**Adjusting the mean nearest-neighbour distance of GaAlN2 (P3m1) by varying the biaxial strain in the (10-10) plane**

Which biaxial strain in the (10-10) plane brings the mean nearest-neighbour distance of GaAlN2 (P3m1) to 1.900 Å, within 0.001 Å, was established by successive PBE calculations with VASP. Calculations are available only at -2.4, -1.6, -0.8 and 0 %, so the search is confined to these settings.

A first run at 0 % produces 1.924 Å. Because stretching a crystal usually moves its atoms apart, a result that is too high points to the side of the range where -0.8 % lies, and the run at that setting gave 1.915 Å.

The straight line connecting the two latest results crosses the target at about -2.13 %, and the nearest available choice, -2.4 %, gives 1.900 Å. That result falls within the tolerance, which brought the search to an end.